We want to find the pressure at which Ge2SiN4 (Cc) has a band gap of 4.523 eV, to within 0.040 eV. The calculations use HSE06@PBE in GPAW 26.7.0. Before these calculations, the crystal structures were relaxed with a different method, PBEsol. Keep in mind that the runs are limited to 0, 4, 8 and 16 GPa.

Our first calculation is at 4 GPa, and it gives 4.316 eV. The value is too low, and one run alone does not show the direction, so we add a run at 0 GPa. Result: 4.100 eV. The last two runs, joined by a straight line, point to roughly 7.8 GPa. We take 8 GPa, the nearest option, which gives 4.515 eV. That meets the target, so we stop after three runs.

Here are all of these runs together, in the order in which we did them.

```
pressure (GPa)  band gap (eV)
4                       4.316
0                       4.100
8                       4.515
```